Tuning the density of Cr2O3 (R-3c) through the biaxial strain in the (0001) plane

To find the biaxial strain in the (0001) plane at which Cr2O3 (R-3c) has a density of 5.50 g/cm³, within 0.01 g/cm³, a series of PBEsol calculations was run in GPAW. Runs can be performed at -3, -2, -1 and 0 %, and at no settings in between.

The first run, at 0 %, gives 5.40 g/cm³. At this point the result is too low. It is known that stretching a crystal usually lowers its density. This points the search toward -1 %, where the value is 5.45 g/cm³. According to a straight line through the previous two runs, the target lies at about -2.0 %. At -2 %, the setting closest to this, the calculation gives 5.50 g/cm³. The value is close enough to the target, and the search ends after three runs.